**Selecting from crystals that contain carbon a crystal with a chosen mean nearest-neighbour distance**

Calculations with rev-vdW-DF2 in Quantum ESPRESSO 7.5 are used to find which of 12 crystals that contain carbon has a mean nearest-neighbour distance of 1.5796 Å, within 0.0200 Å. They are made for one candidate at a time. The mean atomic mass is already known for all candidates. It is listed in the following table.

```
candidate,mean atomic mass (u)
WC (R3m),97.93
AgC12 (P6/mmm),19.38
ZrSiSnC (P3m1),62.51
CrAlC (R-3m),30.33
Ti4Te3SeC2 (Amm2),67.73
NbSi4Ge4C (R3m),50.78
Si2GeC (P3m1),35.20
SiGePbC (P3m1),79.98
Ge5SnC2 (P3m1),63.24
Si4GeC3 (R3m),27.63
BeGeTeC (R3m),55.31
SiPb2C (P-6m2),113.62
```

Within crystals that contain carbon, earlier results show a higher mean atomic mass mostly paired with a larger mean nearest-neighbour distance, and this is what guides the choice here.

Starting with NbSi4Ge4C, we find a mean nearest-neighbour distance of 2.2685 Å. Since the value is too high, the next candidate is AgC12, with a lower mean atomic mass of 19.38 u. Its result is 1.5764 Å. Since the result is within the tolerance, the search has found its crystal.